The search seeks, among 15 sheets that contain sulfur, one with an electron affinity of 6.528 eV to within 0.070 eV, calculating each candidate in turn with rev-vdW-DF2 in VASP 6.6.1. The calculations use structures relaxed earlier with PBE+D3(BJ).

From earlier calculations, the candidates have the following band gaps.

```json
[
  {"candidate": "WS2", "form": "single layer", "band gap (eV)": 1.93},
  {"candidate": "W2SeS3", "form": "single layer", "band gap (eV)": 1.82},
  {"candidate": "Sb2S3", "form": "2 layers", "band gap (eV)": 0.54},
  {"candidate": "ReSeS", "form": "2 layers", "band gap (eV)": 1.26},
  {"candidate": "MoSeS", "form": "single layer", "band gap (eV)": 1.68},
  {"candidate": "ZrS2", "form": "2 layers", "band gap (eV)": 0.98},
  {"candidate": "ZrSnS4", "form": "2 layers", "band gap (eV)": 0.16},
  {"candidate": "WMoSe2S2", "form": "single layer", "band gap (eV)": 1.73},
  {"candidate": "GaS", "form": "2 layers", "band gap (eV)": 2.06},
  {"candidate": "Hf3TiS8", "form": "single layer", "band gap (eV)": 0.58},
  {"candidate": "SnS2", "form": "2 layers", "band gap (eV)": 1.45},
  {"candidate": "Mo2SeS3", "form": "single layer", "band gap (eV)": 1.70},
  {"candidate": "MoS2", "form": "single layer", "band gap (eV)": 1.79},
  {"candidate": "WTeS", "form": "single layer", "band gap (eV)": 1.33},
  {"candidate": "ZrHf3Se7S", "form": "2 layers", "band gap (eV)": 0.38}
]
```

Candidates are selected according to a trend among sheets that contain sulfur: earlier results show that a larger band gap mostly goes with a smaller electron affinity.

Calculation begins with MoSeS, whose electron affinity is 4.099 eV. To raise the result, ZrSnS4, with a smaller band gap of 0.16 eV, is calculated next: 6.544 eV. This meets the target of 6.528 eV within the tolerance, so the crystal is the one looked for.